The aim is to identify, among 10 films with (11-20) faces, a crystal with an electron affinity of 2.769 eV within 0.040 eV, calculating the electron affinity of one candidate after another with LDA in CP2K. The crystal structures used here had been relaxed beforehand with r2SCAN.

The following table gives, for each candidate, the band gap obtained in earlier calculations.

| candidate | crystal structure | film | band gap (eV) |
|---|---|---|---|
| GaInAsN(11-20) | R3m | 5.4 Å | 0.2 |
| Si4C(11-20) | R3m | 3.5 Å | 0.7 |
| Pb5Se2S3(11-20) | R-3m | 8.5 Å | 1.1 |
| Al3Ga2As5(11-20) | R3m | 6.0 Å | 0.3 |
| Mg2PCl(11-20) | P-6m2 | 11.2 Å | 1.1 |
| SiSn(11-20) | wurtzite | 4.2 Å, H-capped | 2.7 |
| MgZn2Se3(11-20) | P3m1 | 6.1 Å | 2.1 |
| AlGa2As3(11-20) | P3m1 | 10.0 Å | 0.8 |
| CdPbSeS(11-20) | R3m | 4.0 Å | 1.6 |
| ScGa3C3(11-20) | P-6m2 | 6.9 Å | 0.3 |

The choice is guided by earlier results for films with (11-20) faces, in which the electron affinity mostly falls as the band gap rises.

1. The search opens with Al3Ga2As5(11-20), for which the result is 4.968 eV.
2. Since the result lies above the target, the next candidate should have a larger band gap. The crystal SiSn(11-20), with 2.7 eV, gives 2.759 eV.

This result lies within the tolerance, and the crystal is the one sought.